### Pressure as a handle on the volume per atom of Ti8CN3 (C222)

In this exercise, the pressure is varied until the volume per atom of Ti8CN3 (C222) lies within 0.040 Å³ of 12.514 Å³. The volume per atom is calculated with PBEsol in VASP 6.6.1. Keep in mind that calculations are possible at 0, 4, 8 and 12 GPa only.

A first calculation at 8 GPa yields 12.022 Å³. So far the result is too low, and it is known that pressure lowers the volume per atom. The search therefore continues with 0 GPa and obtains 12.515 Å³. That is close enough to 12.514 Å³ to lie within the tolerance, so the search stops after two runs.